# Candidates from crystals of space group P4/mmm with a prescribed longitudinal speed of sound

The aim of this search is to identify, among 10 crystals of space group P4/mmm, one whose longitudinal speed of sound equals 8.84 km/s to within 0.20 km/s. Each candidate was calculated individually with UPET at the PET-OMat-S level. Known values of mean atomic mass for the candidates are collected in the table below.

| candidate | mean atomic mass (u) |
|---|---|
| Fe4Ni3Pt | 74.32 |
| ZrTi2VN4 | 36.74 |
| HfZn2Al | 84.06 |
| Ti2MnFe | 51.63 |
| Al6Cu3PtRu2 | 62.48 |
| SrLaPd4Ge4 | 94.27 |
| TiCrC2 | 30.97 |
| ZrWC2 | 74.77 |
| BaPd2Bi2 | 153.63 |
| La2CuAg | 112.31 |

Among crystals of space group P4/mmm, a higher mean atomic mass has in earlier results mostly gone with a lower longitudinal speed of sound. The selection of candidates was guided accordingly.

For Al6Cu3PtRu2, taken first, the result is 5.63 km/s.

The value lies below the target. The next candidate, TiCrC2, has a lower mean atomic mass of 30.97 u and yields 8.74 km/s.

This is the crystal sought, identified after two runs.